The question is at which strain along [0001] under uniaxial stress the transverse strain of In2Au (R3m) reaches -0.96 %, within 0.09 %. I answered it with PBE calculations in VASP. Settings other than -1.5, -0.75, +0.75 and +1.5 % cannot be run.

The first run, at -0.75 %, gives 0.42 %. The value so far is too high. Since a crystal that is stretched in one direction usually shrinks across it, the next run was +0.75 %, which gave -0.44 %.

The linear estimate from the last two runs is about +1.66 %. The closest setting available is +1.5 %, giving -0.95 %. That is within the tolerance of the target, so the search ends here.